For BaAl4 (I4/mmm), I look for the biaxial strain in the (001) plane that brings the strain normal to the plane to 0.449 %, with a tolerance of 0.090 %. Each run is an r2SCAN calculation in VASP. I can only run the calculation at the following settings: -1.5, -0.75, +0.75 and +1.5 %.

My first run is at +0.75 %. The result is −0.427 %. My result is too low at this point. Since a crystal that is stretched in a plane usually gets thinner across it, the next setting should be −0.75 %. It gives 0.433 %. With this I have reached 0.449 % within the tolerance, after two runs in all.